# Finding the right maximum zone-centre phonon frequency without LO shift among crystals of space group P3m1

Here the search runs over 13 crystals of space group P3m1: the aim is a maximum zone-centre phonon frequency without LO shift of 708.71 cm⁻¹, within 20.00 cm⁻¹, and each candidate is calculated on its own with PBEsol in the unnamed plane-wave code. Previous calculations supply the bulk modulus of all the candidates, gathered in the table below.

```
candidate,bulk modulus (GPa)
Zn3TeSeS,62
InNiAuSn,109
V2WCN2,364
ZrHfCN,249
MgZn3TeS3,63
TiZnN2,214
InAgAuSb,83
ZrTiVN3,293
Al5InPN5,153
Zn2BeSe2S,72
MgHgS2,58
ZrHf2WN4,290
Al2InBiAs2,50
```

Previous results for crystals of space group P3m1 suggest a useful rule: where the bulk modulus is higher, the maximum zone-centre phonon frequency without LO shift is mostly higher too. The search makes use of this. Beginning with MgZn3TeS3, we obtain a maximum zone-centre phonon frequency without LO shift of 362.06 cm⁻¹. To bring the value up, the next choice has a higher bulk modulus: ZrHfCN, at 249 GPa, giving 698.98 cm⁻¹. With that result, the search has found its crystal, after two runs.